For NiSi (Pnma), the question was at which biaxial strain in the (001) plane its density would equal 5.984 g/cm³, to within 0.007 g/cm³. Runs with PBEsol in GPAW were made to answer it. Runs could be performed only at -0.8, 0, +0.8 and +1.6 %.

The first run, at 0 %, gave 6.074 g/cm³. The result up to this point had been too high. As stretching a crystal usually lowers its density, +0.8 % lay on the side that should correct this, and it gave 6.030 g/cm³. Drawing a straight line through the last two results placed the target near +1.64 %. The closest setting available was +1.6 %, and it gave 5.988 g/cm³. This met the target within the tolerance, which concluded the search.